### Search over biaxial strain in the (001) plane for a set volume per atom of SiGe2SnO8 (P-1)

The volume per atom of SiGe2SnO8 (P-1) should come to 9.774 Å³ (tolerance 0.020 Å³). The biaxial strain in the (001) plane is varied, and each setting is calculated with PBEsol in the unnamed code. Runs can be done only at -1, 0, +1 and +2 %.

Beginning with 0 %, the value comes out at 9.651 Å³. Current value too low. As stretching a crystal usually gives it more volume, +2 % is the setting to try now. It gives 9.909 Å³.

A straight line through the last two runs reaches the target at about +1.0 %. The nearest available setting is +1 %, which gives 9.779 Å³. This meets the target of 9.774 Å³. Search ends.